Which of 11 crystals that contain cadmium has a transverse speed of sound of 2.377 km/s, within 0.040 km/s? The transverse speed of sound is calculated for one candidate at a time, with PET-MAD-S 1.6+D3(BJ) in UPET 0.3.1. The mean nearest-neighbour distance of each candidate is known from earlier calculations and is listed in the following table.

| candidate | structure | mean nearest-neighbour distance (Å) |
|---|---|---|
| Mg3CdSeS3 | P3m1 | 2.46 |
| Zn3CdSeS3 | P3m1 | 2.35 |
| Cd3Hg2Te5 | R3m | 2.82 |
| Mg2Cd2TeSeS2 | Pm | 2.53 |
| Cd2HgTe2Se | Imm2 | 2.74 |
| Cd2TeSe | R3m | 2.69 |
| ZnCdSb3I | Cc | 2.70 |
| Zn2Cd3Te5 | R3m | 2.72 |
| La2CdNiO6 | R3 | 2.02 |
| Zn2Cd3Se2S3 | R3m | 2.45 |
| AlCd2AgS4 | I-42m | 2.36 |

Since earlier results for crystals that contain cadmium show that a larger mean nearest-neighbour distance mostly comes with a lower transverse speed of sound, the candidates are chosen with this in mind.

We begin with Cd3Hg2Te5, which gives 1.231 km/s. The result falls short of the target. The next candidate therefore has a smaller mean nearest-neighbour distance: La2CdNiO6 (2.02 Å), which gives 2.393 km/s. With this value the target of 2.377 km/s is met within the tolerance, and this crystal is taken as the one sought.